We looked for the strain along [11-20] under uniaxial stress that brings the density of AlGaInN3 (P3m1) to 5.45 g/cm³, with a tolerance of 0.01 g/cm³, using SevenNet-l3i5 in SevenNet. The calculations could be done at 0, +1.2, +2.4 and +3.6 % only.

At 0 %, the result is 5.51 g/cm³. Our current value is too high. From physics we expect that stretching a crystal usually lowers its density. Following that, we chose +2.4 %, and it gave 5.45 g/cm³. This meets the target of 5.45 g/cm³ within the tolerance, which ends the search.